**Screening crystals that contain tellurium by density**

Among 15 crystals that contain tellurium, one with a density of 6.31 g/cm³ to within 0.20 g/cm³ is sought. Each candidate in turn is calculated with AM05 in VASP 6.6.1.

The following table gives the known mean atomic mass of every candidate.

| candidate | structure | mean atomic mass (u) |
|---|---|---|
| NaBiTe2 | P4/mmm | 121.8 |
| InPbTe2 | P4/mmm | 144.3 |
| K2VAgTe4 | Fddd | 93.4 |
| GaCuTeS | Cc | 73.2 |
| MgCdTeS | Cm | 74.1 |
| Zn4Te2SeS | Amm2 | 78.5 |
| WTe2 | Pa-3 | 146.3 |
| ReTe2 | Pa-3 | 147.1 |
| GaTe | rock salt | 98.7 |
| Mg4TeSe2S | Pm | 51.9 |
| Hg4Te3Se | R3m | 158.0 |
| ZrSn3Te8 | R-3m | 122.3 |
| Be4Te3O | P-43m | 54.4 |
| Zn3Te2S | C222 | 80.6 |
| ZnTe | rock salt | 96.5 |

Since earlier results for crystals that contain tellurium mostly pair a higher mean atomic mass with a higher density, the candidates are chosen accordingly.

The calculation for the first candidate, Hg4Te3Se, yields 7.81 g/cm³. The value exceeds the target, so the search moves to a lower mean atomic mass, taking ZrSn3Te8 (122.3 u). Its result is 6.43 g/cm³. The result agrees with 6.31 g/cm³ within the tolerance, which identifies this crystal as the one sought.